## Screening crystals that contain silicon by mean nearest-neighbour distance

Among 10 crystals that contain silicon, I want one whose mean nearest-neighbour distance is 2.3388 Å, within 0.0200 Å. I run PBEsol in VASP 6.6.1, one candidate after another.

Each candidate with its known mean atomic mass:

| candidate | mean atomic mass (u) |
|---|---|
| MgCu2SiS4 (Pmn2_1) | 38 |
| SnSiO4 (Pmma) | 35 |
| Pt2Ir2Si3Ge (Pm) | 116 |
| TaV3Si3Ge (Pmm2) | 61 |
| Pd4Pt2Si3 (Amm2) | 100 |
| HfTiSiC (R3m) | 67 |
| Pd4SiGe3 (Pm) | 84 |
| Co3RuSi4 (R3) | 49 |
| SiGeSn2O8 (Pmmm) | 39 |
| Ni3Si2 (P-6m2) | 46 |

Previous results for crystals that contain silicon link mean atomic mass and mean nearest-neighbour distance. Those with a higher mean atomic mass mostly have a larger mean nearest-neighbour distance, and I choose on that basis. I start with TaV3Si3Ge. Its mean nearest-neighbour distance comes out at 2.4754 Å. That is above the target. Next is Ni3Si2, with a lower mean atomic mass of 46 u. Result: 2.2782 Å. A straight line through the last two results puts the target at a mean atomic mass of about 51 u. Of those left, Co3RuSi4 comes nearest, at 49 u. It gives 2.3071 Å. I found no match. From the results so far and the rule behind the search, the crystal I want should have a mean atomic mass between 49 u and 61 u, but none of the untried candidates falls in that range. The closest was Co3RuSi4, at 2.3071 Å.